Using PET-OMAD-S in UPET 0.3.1, candidates from 12 crystals of space group I-4m2 that contain phosphorus are calculated one after another until one has an elastic constant C13 of 61.3 GPa, within 2.0 GPa. Known mean nearest-neighbour distance of the candidates, from earlier calculations, is listed below.

```
candidate  mean nearest-neighbour distance (Å)
AlB2AsP2                                2.0783
AlIn4P5                                 2.4951
B3PN2                                   1.6615
Al3Sb2P                                 2.5342
In2BSb2P                                2.4508
GaB2P3                                  2.0475
Al2GaAsP2                               2.3839
InB2P3                                  2.0842
GaIn2Sb2P                               2.6169
Ga3AsP2                                 2.3759
Ga2BP3                                  2.1861
AlGa2P3                                 2.3582
```

Among crystals of space group I-4m2 that contain phosphorus, a larger mean nearest-neighbour distance has mostly gone with a lower elastic constant C13 in earlier results, and the choice follows this.

First: Al2GaAsP2, with an elastic constant C13 of 57.7 GPa. Too low. Next comes AlGa2P3, with a smaller mean nearest-neighbour distance of 2.3582 Å, giving 60.1 GPa. The match to 61.3 GPa identifies this crystal as the one sought. Two runs were made in all.